Here 13 crystals of space group R3m are screened for a minimum direct gap of 1.669 eV, with a tolerance of 0.100 eV, by calculating one candidate after the other with PBEsol in VASP. For each candidate, the formation energy is known from previous calculations and is shown below.

\begin{tabular}{lr}
\hline
candidate & formation energy (eV/atom) \\
\hline
Al4P3N & -0.56 \\
YVNi2Sn2 & -0.44 \\
Zn3Ga2O6 & -1.67 \\
AlInCdO4 & -1.96 \\
Na2Li2SeO & -1.16 \\
Zr2Si3C5 & -0.06 \\
Mg3GaInO6 & -2.33 \\
MgTiO3 & -2.76 \\
MgAlGaO4 & -2.48 \\
VCu3SeS3 & -0.59 \\
Mg2Zn3Te5 & -0.55 \\
Al3Ga4Sb7 & -0.11 \\
KSiAsO & -0.53 \\
\hline
\end{tabular}

In earlier results for crystals of space group R3m, those with a higher formation energy have mostly had a smaller minimum direct gap, and this guides the choice here.

The first candidate is Al3Ga4Sb7, and its minimum direct gap comes out at 0.334 eV. That is too low, so the next candidate should have a formation energy that is lower: Na2Li2SeO, with -1.16 eV/atom. It gives 1.620 eV. This crystal fits the requirement, so no further candidates need to be checked.